Search of crystals that contain strontium for a wanted maximum zone-centre phonon frequency without LO shift

The question is which of 12 crystals that contain strontium has a maximum zone-centre phonon frequency without LO shift of 349.5 cm⁻¹, within 20.0 cm⁻¹. The maximum zone-centre phonon frequency without LO shift is calculated with PET-MAD-S 1.6 in UPET 0.3.1, one candidate at a time. For each candidate, the volume per atom is available from earlier calculations:

<table>
<tr><th>candidate</th><th>volume per atom (Å³)</th></tr>
<tr><td>SrHfMoO6 (F-43m)</td><td>13.9</td></tr>
<tr><td>SrLi4Se2Br2 (P4/mmm)</td><td>25.7</td></tr>
<tr><td>BaSrF4 (P4/mmm)</td><td>18.0</td></tr>
<tr><td>SrAgSi3 (I4mm)</td><td>19.7</td></tr>
<tr><td>SrPd2BiAs (I4mm)</td><td>22.9</td></tr>
<tr><td>SrCaPI (P4/mmm)</td><td>31.2</td></tr>
<tr><td>SrHfRu4Si4 (C2/m)</td><td>16.3</td></tr>
<tr><td>BaSrMg4As4 (P-3m1)</td><td>26.1</td></tr>
<tr><td>NaSr2SiBr (P4mm)</td><td>42.9</td></tr>
<tr><td>Sr4Cl5F3 (P-43m)</td><td>24.3</td></tr>
<tr><td>Sr2VAlO6 (P4/mmm)</td><td>11.0</td></tr>
<tr><td>SrHfBi2Sb2 (Aem2)</td><td>30.1</td></tr>
</table>

To pick the next candidate, it helps that earlier results for crystals that contain strontium show the maximum zone-centre phonon frequency without LO shift mostly falling as the volume per atom rises: a larger volume per atom tends to mean a lower maximum zone-centre phonon frequency without LO shift.

Starting with SrCaPI, the result is 210.9 cm⁻¹. Too low. Moving to a smaller volume per atom, the next candidate is BaSrMg4As4 at 26.1 Å³, giving 295.8 cm⁻¹. Based on a straight line through the previous two results, a volume per atom of about 22.9 Å³ should do it. That makes SrPd2BiAs (22.9 Å³) the best choice left, and it gives 183.7 cm⁻¹. Against expectation, SrPd2BiAs lands further from the target, which shows that volume per atom isn't the only factor. With the last result too low, SrHfRu4Si4 follows (volume per atom 16.3 Å³, which is smaller), and it gives 417.0 cm⁻¹. Drawing a straight line through the last two points, the target sits near a volume per atom of 18.2 Å³. The closest remaining candidate is BaSrF4 at 18.0 Å³, which gives 339.1 cm⁻¹. It falls within the tolerance, so the crystal has been found.